# Which pressure gives CoPdRu2Si8 (R3m) the lattice parameter a I want

Goal: a lattice parameter a of 3.7772 Å for CoPdRu2Si8 (R3m), within 0.0050 Å, by adjusting the pressure. Calculations: PET-OMat-S, UPET 0.3.1. The only settings available for runs are 0, 3, 6 and 9 GPa.

Starting at 9 GPa, I get 3.7635 Å.

The result so far is too low. Since pressure usually shortens the lattice parameters, I moved to 3 GPa, which gives 3.8114 Å.

Drawing a straight line through the last two results puts the target near 7.3 GPa. So next is 6 GPa, giving 3.7868 Å.

The two neighbouring settings 6 GPa and 9 GPa enclose the target of 3.7772 Å, but both results miss it by more than the tolerance. The best I have is 6 GPa, which gives 3.7868 Å. By linear interpolation, the target would sit at about 7.2 GPa.